This section reports on a search for the biaxial strain in the (100) plane at which Fe2CoNi (P2/m) attains a density of 8.207 g/cm³, with a tolerance of 0.010 g/cm³. All runs use PET-OMat-S in UPET 0.3.1. Only the settings 0, +0.8, +1.6 and +2.4 % are open to calculation in the present work.

The initial run was made at 0 % and produced 8.393 g/cm³. It is established that stretching a crystal usually lowers its density. Given that the value so far is too high, the next setting to examine is +1.6 %, and its result is 8.201 g/cm³. This value agrees with the target of 8.207 g/cm³ within the tolerance, and the search ends here.